We look for the biaxial strain in the (001) plane at which AlGa2As3 (Imm2) has a band gap of 0.50 eV, within 0.01 eV, and run PBE calculations in CP2K to find it. A run is possible at -1.5, -0.75, 0, +0.75 and +1.5 %, and at no setting in between or beyond.

A first run at 0 % returns 0.61 eV. That is too high, and one run does not show which way to go, so a second run follows at +0.75 %. It gives 0.50 eV. That matches the target of 0.50 eV within the tolerance, and the search ends after two runs.